Searching among films with (010) faces for a crystal with a prescribed ionisation energy

We search 9 films with (010) faces for a crystal with an ionisation energy of 5.75 eV, accepting deviations up to 0.04 eV. Each candidate is calculated separately with rev-vdW-DF2 in CP2K. As a preliminary step, the crystal structures had been relaxed with r2SCAN, and these structures were then used unchanged. The starting point is the band gap of the candidates, taken from earlier calculations and given in the following table.

```
candidate       crystal structure    film  band gap (eV)
GaIn2AsP2(010)               Imm2  18.4 Å            0.6
MgSiN2(010)                Pna2_1  16.2 Å            3.0
AlGa3PN3(010)                  Cm   6.7 Å            1.5
TaTlS3(010)                  Pnma   5.2 Å            1.3
ScAl5N6(010)                 C2/m  13.2 Å            1.0
GaAlN2(010)                    Cm   4.7 Å            1.6
Al4GaSb5(010)                Imm2  10.9 Å            0.6
Sr3As4(010)                  Fdd2   8.9 Å            0.7
RuPSe(010)                 P2_1/c   5.9 Å            0.2
```

Since earlier results for films with (010) faces show a higher ionisation energy mostly accompanying a larger band gap, this relation serves as a guide in the search. We begin with AlGa3PN3(010), and the calculation gives 5.53 eV. Since the result lies below the target, we turn to a crystal with a larger band gap, namely GaAlN2(010) at 1.6 eV. It gives 5.58 eV. This is too low, so the next candidate should have a larger band gap. We choose MgSiN2(010), whose band gap is 3.0 eV, and obtain 5.74 eV. This lies within the tolerance around the target of 5.75 eV, so this crystal is the one sought, found after three runs.